Calculations with HSE06@PBE in GPAW were used to find the biaxial strain in its plane that brought the electron affinity of Sb2Te3 (single layer) to 3.701 eV, within 0.020 eV. Structures used here came from an earlier relaxation with LDA. Settings available for the runs: -1, -0.5, 0, +0.5 and +1 %. Nothing in between could be run.

First run at 0 %: 3.906 eV.

Since the value was too high and one run gave no direction, the next run was placed at -0.5 %. Result: 3.808 eV.

The last two results, joined by a straight line, put the target near -1.05 %. The next run was at -1 %, the closest available, and gave 3.712 eV.

The search ended here, since the result was inside the tolerance. Total: three runs.